Candidates among crystals of three elements with a prescribed band gap

Among 11 crystals of three elements, a crystal with a band gap of 1.3 eV, within 0.2 eV, is sought. Calculations with WC in ABINIT 10.8.3 are carried out for one candidate after another. The following table lists the candidates together with their mean nearest-neighbour distance, taken from earlier calculations.

```
candidate         structure  mean nearest-neighbour distance (Å)
Al3BP4                P-43m                                2.162
TiSnO3     cubic perovskite                                2.112
CdZnS2                P-4m2                                2.381
Sc2InN3              I4/mmm                                2.217
HfIrAs         half-Heusler                                2.632
MgBe2N2               P-3m1                                1.852
TiGeO4                F-43m                                1.748
MgAgF3     cubic perovskite                                2.121
LiScS2                 R-3m                                2.574
RbScS2                 R-3m                                2.755
LiGa2Ru             Heusler                                2.598
```

For crystals of three elements, earlier results indicate that the band gap mostly falls as the mean nearest-neighbour distance rises. Candidates were therefore chosen on this basis. For the first candidate, LiGa2Ru, a value of 0.0 eV is found. The last value lies below the target. Moving to a smaller mean nearest-neighbour distance, CdZnS2 (2.381 Å) is calculated, and 1.3 eV is obtained. The target 1.3 eV is thereby met, so this crystal was taken as the one looked for.